## Selection of crystals of four elements by minimum direct gap

OFR2 calculations in VASP 6.6.1 are used to find, among 14 crystals of four elements, one with a minimum direct gap of 1.008 eV. A result within 0.100 eV counts as a match. Candidates are calculated one by one. Known values of mean atomic mass for the candidates:

```
candidate,mean atomic mass (u)
Sr2TaAlO6 (Fm-3m),47.9
Ba2ScTaO6 (Fm-3m),59.7
CdPb2SeS2 (P-3m1),111.7
AlGaAu2S4 (I-4),77.4
Ba2Al3GaO8 (P3),39.5
MgPb2SeS2 (P-3m1),97.0
Zr4PdPt3Ge4 (P-43m),112.3
NaMg4As2P (P4/mmm),37.6
LaLuAl2O6 (P4/mmm),46.4
InCdPS (R3m),72.6
Ba2TaBiO6 (C2/m),76.1
Mg2Zn2CdSe5 (I-4m2),68.7
RbMg4As2P (P4/mmm),45.4
Sr2NbAlO6 (Fm-3m),39.1
```

Earlier results for crystals of four elements show that a higher mean atomic mass mostly goes with a smaller minimum direct gap. This guides the choice of candidates.

The search starts with Ba2Al3GaO8. The result is 3.954 eV. The result is above the target. The next candidate should have a higher mean atomic mass. MgPb2SeS2, at 97.0 u, gives 0.975 eV. That is close enough to 1.008 eV. This crystal is the one looked for.